To find the biaxial strain in the (001) plane for which the density of states near the Fermi level of AlFeCo2 (Heusler) is 0.42 states/eV per atom (within 0.01 states/eV per atom), I ran a series of LDA (VWN) calculations in FLEUR MaX-R8.1. Prior to these calculations, the crystal structures were relaxed with r2SCAN. Only -3, -2, -1 and 0 % can be used as settings.

At 0 %, the first calculation yields 0.35 states/eV per atom. The value from the first run, taken at an end of the range, was too low. The settings left to try all lie on the same side of it. Of these, -1 % is next, with a result of 0.36 states/eV per atom.

The change was in the right direction but too small. Going further, to -2 %, gives 0.42 states/eV per atom. That is close enough to the target of 0.42 states/eV per atom, and no further runs were needed.